### Searching crystals of three elements for a target density

This search asks which of 10 crystals of three elements has a density of 4.15 g/cm³ to within 0.40 g/cm³. Candidates are calculated one by one with PET-OMat-S, using UPET 0.3.1. Each candidate's mean atomic mass is available in advance, as listed below.

| candidate | mean atomic mass (u) |
|---|---|
| AlMoN2 (P6_3/mmc) | 38 |
| NdPO4 (P6_222) | 40 |
| Fe2Ni2Pt (I4mm) | 85 |
| MgRuO3 (R-3) | 35 |
| Zn2TeSe (I-42d) | 84 |
| MgZn2Te3 (Cmc2_1) | 90 |
| KMnS2 (C2/c) | 40 |
| NaAlSi (P4/nmm) | 26 |
| MgCuO2 (Pmc2_1) | 30 |
| CaAg2Pt3 (Cmmm) | 140 |

Earlier work on crystals of three elements shows that their densities mostly grow with their mean atomic masses, so the mean atomic mass of a candidate is a fair guide to its density.

The first candidate is NaAlSi, and its density comes out as 2.06 g/cm³.

The result is below the target. Next is NdPO4, with a higher mean atomic mass of 40 u, which gives 4.18 g/cm³.

This is the crystal we were after, which ends the search after two runs.